Goal: find which of 9 single layers has a maximum atomic spin moment of 1.1 μB, within 0.1 μB. Candidates are calculated one at a time with WC in SIESTA. The density of states near the Fermi level of each candidate is known from earlier calculations:

| candidate | DOS within 0.2 eV of the Fermi level (states/eV per atom) |
|---|---|
| CoNiO4 | 0.446 |
| ZrTaMoS6 | 0.572 |
| NiIF | 0.357 |
| FeCl2 | 0.739 |
| ZrTaMoSe6 | 0.520 |
| VSe2 | 0.449 |
| FeBr2 | 0.867 |
| V2SnS6 | 0.710 |
| FeI2 | 1.032 |

Earlier results for single layers show that those with a higher density of states near the Fermi level mostly have a larger maximum atomic spin moment. This guides the choice.

CoNiO4 comes first and gives 0.8 μB.

Too low. We move to a higher density of states near the Fermi level and take ZrTaMoSe6 (0.520 states/eV per atom), which gives 0.8 μB.

Since the value is too low, we pick ZrTaMoS6, whose density of states near the Fermi level is higher at 0.572 states/eV per atom. The result is 0.4 μB.

ZrTaMoS6 breaks the rule of thumb, moving the result away from the target. So density of states near the Fermi level is not all that counts, and the search goes on. Since the value is too low, we pick V2SnS6, whose density of states near the Fermi level is higher at 0.710 states/eV per atom. The result is 1.0 μB.

This crystal is therefore the one looked for. Search complete after four runs.